Which of 16 crystals that contain gallium has a minimum direct gap of 2.145 eV, within 0.100 eV? I calculate the minimum direct gap with LAK in VASP, one candidate at a time. Before these calculations, the structures were relaxed with PBE.

For all candidates, the mean atomic mass is known in advance:

| candidate | mean atomic mass (u) |
|---|---|
| Al2Ga3As5 (I-4m2) | 63.77 |
| CaGa2As2 (R-3m) | 65.87 |
| ScGa2In3N6 (P3m1) | 51.08 |
| Al6GaAs6N (Imm2) | 49.65 |
| Al2GaSbN2 (P2_1) | 45.58 |
| Al2Ga3N5 (I-4m2) | 33.32 |
| GaIn4As3P2 (R3m) | 81.57 |
| AlGa2Sb3 (P6_3mc) | 88.62 |
| AlGaO3 (R3c) | 28.94 |
| Al3Ga2AsP4 (R3m) | 41.92 |
| Sc3GaN4 (Pm) | 32.58 |
| GaN (zinc blende) | 41.87 |
| YGa3N4 (P-6m2) | 44.26 |
| Ga2InP3 (Imm2) | 57.86 |
| Al4GaIn2Sb7 (Imm2) | 89.97 |
| NaGaP2S7 (C2) | 34.46 |

Among crystals that contain gallium, those with a higher mean atomic mass have mostly shown a smaller minimum direct gap in earlier results. I relied on this when selecting candidates.

For Al2Ga3N5, the first candidate, I get 3.162 eV.

That is too high, so I take a crystal with a higher mean atomic mass next: ScGa2In3N6, with 51.08 u. It gives 1.053 eV.

From a straight line through the last two points, the target should lie at a mean atomic mass of about 41.88 u. Among the remaining crystals, GaN at 41.87 u is closest. It gives 2.340 eV.

The last two results, joined by a straight line, suggest a mean atomic mass of about 43.27 u. I take YGa3N4 (44.26 u) as the nearest candidate left and get 1.294 eV.

That is too low, so I take a crystal with a lower mean atomic mass next: Al3Ga2AsP4, with 41.92 u. It gives 2.170 eV.

It matches the target of 2.145 eV, so the search ends with this crystal.